Here I determine the share of Si replaced by Al at which CoSiGe (P4/nmm) reaches a density of states near the Fermi level of 0.622 states/eV per atom, within 0.004 states/eV per atom, by calculation with PBEsol in SIESTA 5.4.2. I took the crystal structures from earlier relaxations with r2SCAN. Only the following settings can be computed: 0, 25, 50, 75 and 100 %.

At 0 % I obtain 0.468 states/eV per atom. Starting from the extreme setting gave a value that is too low, so I move inward to 50 %. The result is 0.598 states/eV per atom. The direction was right, the step too small, so I try 75 % further on, which gives 0.621 states/eV per atom. This is within the tolerance, so the search ends here after three runs.